Question: at which share of Te replaced by Se does the transverse speed of sound of CaTe (rock salt) reach 2.934 km/s, within 0.030 km/s? Answered by calculations with LDA in CP2K. The admissible settings are 0, 25, 50, 75 and 100 %, and no others.

First run, at 25 %: 2.631 km/s.

The result falls short of the target. To find the direction, a second run is made at 75 %, giving 2.923 km/s. That meets the target of 2.934 km/s within the tolerance, so no further run is needed.